# Which of the crystals of space group P4/mmm that contain fluorine has the maximum zone-centre phonon frequency without LO shift we want

Among 11 crystals of space group P4/mmm that contain fluorine, I searched for one with a maximum zone-centre phonon frequency without LO shift of 1820.7 cm⁻¹, within 60.0 cm⁻¹. The calculations used PBE in VASP, one candidate per run. I looked up the mean nearest-neighbour distance for each candidate in earlier calculations. The table below lists them.

```
candidate  mean nearest-neighbour distance (Å)
GaHF2                                     1.81
SrCdF4                                    2.43
InHF2                                     1.99
ScHF2                                     1.99
InH2F                                     1.97
Ag2ClF                                    2.56
CaMgF4                                    2.25
YHF2                                      2.16
BaCdF4                                    2.48
LiCuF2                                    2.06
CaCdF4                                    2.38
```

The choice was guided by earlier results for crystals of space group P4/mmm that contain fluorine. In those, a larger mean nearest-neighbour distance mostly came with a lower maximum zone-centre phonon frequency without LO shift.

1. The search began with InH2F. That gives 1578.2 cm⁻¹.
2. The result is below the target. I moved to a crystal with a smaller mean nearest-neighbour distance, GaHF2 with 1.81 Å. It comes out at 1845.3 cm⁻¹.

So this is the crystal that meets 1820.7 cm⁻¹.